The question here is which of 16 crystals that contain selenium has a median optical transition energy of 5.16 eV, within 0.10 eV, where the median optical transition energy is calculated with HSE06 in VASP one candidate at a time. From previous calculations we already know the minimum direct gap of each candidate. These values are listed here.

| candidate | structure | minimum direct gap (eV) |
|---|---|---|
| MgPb2SeS2 | I4/mmm | 1.79 |
| AlCuSe2 | P6_3/mmc | 2.20 |
| ZnCuAgSiSe4 | I-4 | 1.47 |
| AlGaCu2Se4 | I-4 | 1.82 |
| MgSe | rock salt | 3.60 |
| AlGaAu2Se4 | I-4 | 0.76 |
| MgCuAgSiSe4 | I-4 | 1.88 |
| CuBSe2 | I-42d | 2.41 |
| AlGaAg2Se4 | I-4 | 1.89 |
| CuAgHgSiSe4 | I-4 | 0.94 |
| Mg5HgSe2S4 | P3m1 | 2.24 |
| InAgSe2 | I-42d | 0.98 |
| MgGe2SeS2 | I4/mmm | 0.88 |
| MgSe | zinc blende | 3.64 |
| AlAgSe2 | I-42d | 2.33 |
| Li2AlGaSe4 | I-4 | 3.62 |

The choice is guided by a pattern seen in earlier results for crystals that contain selenium: a larger minimum direct gap mostly comes with a higher median optical transition energy.

Starting with AlGaCu2Se4, the median optical transition energy is 6.22 eV. The target lies below this value. The next crystal should have a smaller minimum direct gap, and CuAgHgSiSe4, at 0.94 eV, is chosen. Its result is 5.17 eV. This crystal therefore fulfils the search, which ends after two runs.